Films with (010) faces screened by electron affinity

Question: which of the 12 films with (010) faces has an electron affinity of 3.17 eV, within 0.07 eV? The electron affinity is calculated with PBE in GPAW 26.7.0, one candidate at a time. All structures were first relaxed with r2SCAN. The table lists the band gap of each candidate as obtained in earlier calculations.

```json
[
  {"candidate": "SnSiO4(010)", "crystal structure": "Cmmm", "film": "12.9 Å", "band gap (eV)": 1.5},
  {"candidate": "GaAlSb2(010)", "crystal structure": "Pmc2_1", "film": "7.5 Å", "band gap (eV)": 0.8},
  {"candidate": "Al4GaAs5(010)", "crystal structure": "Cm", "film": "6.0 Å", "band gap (eV)": 0.4},
  {"candidate": "MgPbS2(010)", "crystal structure": "Pmmn", "film": "11.4 Å", "band gap (eV)": 1.6},
  {"candidate": "In3SbP2(010)", "crystal structure": "Imm2", "film": "19.3 Å", "band gap (eV)": 0.3},
  {"candidate": "SiGe3(010)", "crystal structure": "Imm2", "film": "6.5 Å, H-capped", "band gap (eV)": 0.9},
  {"candidate": "MgCd2Te2Se(010)", "crystal structure": "Cm", "film": "4.5 Å", "band gap (eV)": 2.3},
  {"candidate": "Si2Ge(010)", "crystal structure": "Imm2", "film": "11.7 Å, H-capped", "band gap (eV)": 1.0},
  {"candidate": "AlGaIn2P4(010)", "crystal structure": "Cm", "film": "10.1 Å", "band gap (eV)": 1.2},
  {"candidate": "Al2GaAs3(010)", "crystal structure": "Imm2", "film": "12.1 Å", "band gap (eV)": 1.1},
  {"candidate": "Zn2BeSeS2(010)", "crystal structure": "Imm2", "film": "16.7 Å", "band gap (eV)": 2.6},
  {"candidate": "Al2GaSb2As(010)", "crystal structure": "Imm2", "film": "19.1 Å", "band gap (eV)": 0.5}
]
```

Earlier results for films with (010) faces show that those with a larger band gap mostly have a smaller electron affinity. This guides the choice among the candidates.

1. For MgCd2Te2Se(010), the first candidate, the electron affinity is 3.43 eV.
2. Since the last result is too high, the next candidate has a larger band gap: Zn2BeSeS2(010), at 2.6 eV, giving 3.19 eV.

The result matches the target 3.17 eV, so this is the crystal looked for. The search stops after two runs.